The task here is to find the biaxial strain in the (11-20) plane at which Pt6SiGe2 (P-6) has a mean nearest-neighbour distance of 2.454 Å, allowing 0.001 Å either way. The calculations use r2SCAN in the unnamed plane-wave code. For this question, I am limited to -2.4, -1.6, -0.8 and 0 %.

The first run, at -2.4 %, gives 2.444 Å. My result is too low at this point. Since stretching a crystal usually moves its atoms apart, the next setting should be -1.6 %. It gives 2.454 Å. With this I have reached 2.454 Å within the tolerance, after two runs in all.